Target: a lattice parameter c of 10.687 Å for YNbCoAu (Amm2), within 0.030 Å. Setting: pressure. Method: PBEsol in GPAW. Calculations are available only at 0, 3, 6 and 12 GPa.

At 0 GPa, the result is 10.855 Å. The current result is too high. It is known that pressure usually shortens the lattice parameters. The search therefore moves to 6 GPa, which gives 10.546 Å.

A linear estimate from the last two runs gives about 3.3 GPa. We run at 3 GPa, the closest setting, and obtain 10.676 Å. The result lies within the tolerance. The search ends after three runs.